### Searching among crystals that contain vanadium for a chosen mean nearest-neighbour distance

We look for a crystal with a mean nearest-neighbour distance of 1.71 Å, within 0.04 Å, among 13 crystals that contain vanadium, calculating one candidate after another with HSE06 in the unnamed code.

The table below gives the mean atomic mass, already known, for each of the candidates.

| candidate | mean atomic mass (u) |
|---|---|
| V7Ir (I4/mmm) | 68.6 |
| LuVO4 (I4_1/a) | 48.3 |
| VW (CsCl type) | 117.4 |
| VSnO4 (Pmn2_1) | 38.9 |
| V3Ni (Pm-3n) | 52.9 |
| VAu3 (P4/mmm) | 160.5 |
| V2AlC (R-3m) | 35.2 |
| VPdPt (Pmmm) | 117.5 |
| VAu3 (Cu3Au type) | 160.5 |
| V2CrFe (Heusler) | 52.4 |
| VC (rock salt) | 31.5 |
| ZrNb2VN4 (P3m1) | 48.0 |
| MgV2O6 (C2/m) | 24.7 |

Looking at earlier results for crystals that contain vanadium, a higher mean atomic mass generally comes with a larger mean nearest-neighbour distance. This trend, limited to crystals that contain vanadium, shapes the search.

First up is LuVO4: its mean nearest-neighbour distance comes out at 1.81 Å. That is too high, so the next candidate should have a lower mean atomic mass: V2AlC, with 35.2 u. It gives 2.18 Å. Contrary to the rule of thumb, V2AlC takes us further from the target, a reminder that the mean atomic mass is not the whole story. We carry on. Since the value is above the target, a crystal with a lower mean atomic mass comes next. MgV2O6, whose mean atomic mass is 24.7 u, yields 1.72 Å. With that result, the search has found its crystal, after three runs.